At what pressure does the mean nearest-neighbour distance of AlNi (CsCl type) come to 2.459 Å, within 0.003 Å? To find out, calculations were run with PET-MAD-S 1.6 in UPET. Calculations are available only at the settings 0, 4, 8 and 12 GPa.

A first calculation at 0 GPa gives a value of 2.479 Å. The value so far is too high. Since pressure usually brings the atoms closer together, the next run used 4 GPa, which gave 2.458 Å. The result falls within the tolerance, which ends the search after two runs.